**Films with (100) faces that contain oxygen: screening by electron affinity**

The aim is to find, among 11 films with (100) faces that contain oxygen, one with an electron affinity of 1.7 eV (tolerance 0.1 eV). Candidates are calculated one by one using PBE in GPAW. The crystal structures had been relaxed beforehand with PBEsol, not with the method used for these calculations. Previous calculations supply the band gap of each candidate, shown in the table that follows.

| candidate | crystal structure | film | band gap (eV) |
|---|---|---|---|
| ZrSi3O8(100) | Cmmm | 9.1 Å | 1.888 |
| AlGa2InO6(100) | – | 12 Å, In at the surface | 2.436 |
| SnO2(100) | – | 11 Å, O at the surface | 0.841 |
| Y2Si3N4O3(100) | P-42_1m | 3.8 Å | 2.573 |
| HfO2(100) | P4_2/nmc | 12.4 Å | 3.594 |
| MgHfTiO5(100) | C2/m | 10.0 Å | 2.574 |
| ZrHfO4(100) | P2_1 | 15.1 Å | 3.386 |
| ZrSiO4(100) | I-4m2 | 7.4 Å | 3.155 |
| SiGeO4(100) | Cmmm | 12.1 Å | 2.816 |
| SiO2(100) | P4_12_12 | 10.1 Å | 2.373 |
| Hf2SO3(100) | – | 10 Å, S at the surface | 1.520 |

Among films with (100) faces that contain oxygen, a larger band gap has mostly gone with a smaller electron affinity in earlier results. The search used this as a guide.

1. The first candidate is Y2Si3N4O3(100), with an electron affinity of 2.4 eV.
2. To bring the value down, a candidate with a larger band gap is needed. SiGeO4(100), whose band gap is 2.816 eV, gives 5.2 eV.
3. SiGeO4(100) did not follow the expected tendency and moved away from the target, so band gap is only a partial guide. Further candidates follow. With the result too high, the next choice is ZrHfO4(100), which has a larger band gap (3.386 eV). The calculation gives 3.9 eV.
4. The value is above the target, so HfO2(100) is chosen for its larger band gap of 3.594 eV. Its result is 1.8 eV.

This crystal is therefore the one sought, and the search ends here.